For 14 crystals that contain aluminium, the bulk modulus is computed one by one with MACE-MPA-0 using MACE, until a value of 147 GPa within 5 GPa is found. The formation energy of each candidate is known from earlier calculations and is listed in the following table.

```
candidate   structure  formation energy (eV/atom)
CaTiAl2O6      P4/mmm                       −2.74
Al2Ga3InP6         C2                       −0.45
Al6Sb5As        P-62m                       −0.01
MgAl4CuO8       F-43m                       −2.78
AlGaBi2          P3m1                        0.04
Sc2AlIn2N5        R3m                       −0.86
AlN          wurtzite                       −1.46
Lu2ScAlO6       P-6m2                       −3.60
AlGaCu2O4       P-3m1                       −1.83
TiTaNbAl9        Fmm2                       −0.40
AlGa2BP3N          Pm                       −0.33
Al3Co            Imm2                       −0.24
Al2Ag2Se3S         C2                       −0.66
Al6PtRu5         C2/m                       −0.78
```

Earlier results for crystals that contain aluminium show that a higher formation energy mostly goes with a lower bulk modulus. This is used to guide the choice of candidates.

The first candidate is Lu2ScAlO6, and its bulk modulus comes out as 162 GPa. Since the result is too high, a higher formation energy is required. The candidate MgAl4CuO8 (−2.78 eV/atom) gives 180 GPa. For MgAl4CuO8, the rule of thumb fails, as the result departs from the target. Other factors besides the formation energy must play a part, and the search proceeds. As the value lies above the target, AlGaCu2O4 is selected, having a higher formation energy of −1.83 eV/atom. It gives 151 GPa. Accordingly, AlGaCu2O4 is the crystal sought, its value of 151 GPa meeting the target of 147 GPa.